Screening crystals that contain magnesium for a target minimum direct gap

Problem: which of 10 crystals that contain magnesium has a minimum direct gap of 1.89 eV, to within 0.20 eV? We calculate the minimum direct gap with PBE in the unnamed plane-wave code, one candidate at a time. The table below lists the volume per atom for each candidate, taken from earlier calculations.

| candidate | structure | volume per atom (Å³) |
|---|---|---|
| KMgF3 | cubic perovskite | 13.3 |
| Mg2Si | Fm-3m | 21.5 |
| MgTe | zinc blende | 34.5 |
| MgS | rock salt | 17.9 |
| Mg3Sb2 | P-3m1 | 26.6 |
| MgSe | rock salt | 20.9 |
| MgAl2O4 | spinel | 9.7 |
| NaMgF3 | cubic perovskite | 12.4 |
| MgO | rock salt | 9.6 |
| Mg2Ge | antifluorite | 22.1 |

Earlier results for crystals that contain magnesium show that those with a larger volume per atom mostly have a smaller minimum direct gap. We use this to decide which candidate to try next.

1. We start with Mg3Sb2 and obtain 1.02 eV.
2. As the value falls short of the target, the next candidate is chosen with a smaller volume per atom. This is Mg2Ge (22.1 Å³), which yields 0.95 eV.
3. The result for Mg2Ge moved away from the target, against the rule of thumb. So the volume per atom is not all that counts, and we continue the search. With the value too low, the next choice is MgS, which has a smaller volume per atom of 17.9 Å³ and gives 3.60 eV.
4. Fitting a straight line to the last two results points to a volume per atom of about 20.6 Å³. The nearest candidate left is MgSe with 20.9 Å³, and we find 2.40 eV.
5. Drawing a straight line through the last two results, we expect the target at a volume per atom of roughly 22.2 Å³. We take Mg2Si (21.5 Å³) and obtain 1.84 eV.

That makes it the crystal we set out to find.